At which biaxial strain in the (001) plane does the density of GaInAs2 (Cm) reach 5.554 g/cm³, within 0.010 g/cm³? We answer this with calculations using PBEsol in VASP. Runs can be done at -3, -2, -1 and 0 %, and at no other setting.

We start at 0 %. The result is 5.474 g/cm³. At this point the result is too low. It is known that stretching a crystal usually lowers its density. Applying this, the next setting is −2 %, and the run gives 5.626 g/cm³. A straight line through the last two runs reaches the target at about −1.1 %. The nearest available setting is −1 %, and it gives 5.550 g/cm³. The value is close enough to the target of 5.554 g/cm³, so no further run is needed.

Here are all the runs from the steps above, in the order in which they were made.

\begin{tabular}{lr}
\hline
strain (\%) & density (g/cm³) \\
\hline
0 & 5.474 \\
-2 & 5.626 \\
-1 & 5.550 \\
\hline
\end{tabular}